The task in this entry is to find, among 13 crystals of space group I-4m2, one whose lattice thermal conductivity at 300 K is 4.01 W/(m K) within 1.00 W/(m K). Each candidate is calculated separately with PBEsol in VASP. For each candidate, the table gives its Debye temperature from earlier calculations.

<table>
<tr><th>candidate</th><th>elastic Debye temperature (K)</th></tr>
<tr><td>TiSiO4</td><td>762.30</td></tr>
<tr><td>ZnCd2S3</td><td>251.49</td></tr>
<tr><td>Ga2InSb2As</td><td>239.84</td></tr>
<tr><td>Mg2Zn2CdSe5</td><td>233.75</td></tr>
<tr><td>MgZn2Te2Se</td><td>215.99</td></tr>
<tr><td>Al2GaSb3</td><td>271.57</td></tr>
<tr><td>In3AsP2</td><td>273.46</td></tr>
<tr><td>Hg3TeS2</td><td>144.67</td></tr>
<tr><td>Ga3AsP2</td><td>394.58</td></tr>
<tr><td>Si2Ge</td><td>496.89</td></tr>
<tr><td>Al2InP3</td><td>414.98</td></tr>
<tr><td>ZnCd2Se3</td><td>205.38</td></tr>
<tr><td>Al2InAs3</td><td>317.53</td></tr>
</table>

Among crystals of space group I-4m2, a higher Debye temperature has mostly gone with a higher lattice thermal conductivity at 300 K in earlier results. I let this guide which candidate to try. I start with Al2InAs3 and obtain 18.56 W/(m K). That is too high, so I turn to a crystal with a lower Debye temperature: ZnCd2Se3, whose Debye temperature is 205.38 K. It gives 5.57 W/(m K). Too high. I therefore pick Hg3TeS2, whose Debye temperature is lower at 144.67 K, and obtain 0.57 W/(m K). After three runs, I have not found a suitable crystal. The results and the search rule place the Debye temperature of the wanted crystal between 144.67 K and 205.38 K, and no candidate left untried lies in that interval. The nearest value I obtained was 5.57 W/(m K), for ZnCd2Se3.